Among 9 crystals of four elements, which one has a band gap close to 1.184 eV? We accept anything within 0.090 eV. Each run is a PBEsol calculation in Quantum ESPRESSO.

From earlier calculations, we already know the formation energy of each candidate. Here they are.

| candidate | structure | formation energy (eV/atom) |
|---|---|---|
| Hf4Al2CN | P-3m1 | -0.965 |
| AlGaIn2As4 | R3m | -0.258 |
| LiAgPbN2 | P-4m2 | 0.574 |
| HfGeSn2O8 | P-4m2 | -1.836 |
| Y2Al5InN8 | R-3m | -1.109 |
| ZnCu2GeSe4 | I-4 | -0.338 |
| BaCaTi2O6 | Imm2 | -3.207 |
| Sc2AlGaN4 | C2/m | -1.403 |
| HfTa2Nb2N5 | I4mm | -1.334 |

Among crystals of four elements, earlier results link the two properties. A higher formation energy mostly comes with a smaller band gap. That guides the next choice.

1. We start with AlGaIn2As4. The result is 0.000 eV.
2. We fell short. So we pick Sc2AlGaN4, which has a lower formation energy of -1.403 eV/atom. The result is 1.063 eV.
3. Below target. We go to HfGeSn2O8, with its lower formation energy of -1.836 eV/atom, and get 2.840 eV.

Look at the window first. By our rule and the results, the formation energy we want sits between -1.836 eV/atom and -1.403 eV/atom. Now look at what is left to try. Nothing untried lands between those two values. The nearest result came from Sc2AlGaN4, with 1.063 eV.